## A worked example: the maximum zone-centre phonon frequency without LO shift of MoN (WC type) as a function of the biaxial strain in the (10-10) plane

Here we want to know what biaxial strain in the (10-10) plane brings the maximum zone-centre phonon frequency without LO shift of MoN (WC type) to 560.8 cm⁻¹, within a tolerance of 3.0 cm⁻¹. Each step is a calculation with PBEsol using the unnamed plane-wave code. Keep in mind that runs can only be done at the following settings: -3, -2, -1 and 0 %.

At 0 %, the first run comes out at 509.2 cm⁻¹.
Because we started at an extreme setting and the result was too low, there is only one direction left to go. Next comes -2 %, which gives 545.5 cm⁻¹.
Next, we draw a straight line through the last two points. It meets the target near -2.8 %, so we run at -3 %, the closest setting, and get 562.6 cm⁻¹.
We are now within the tolerance, which ends the search after three runs.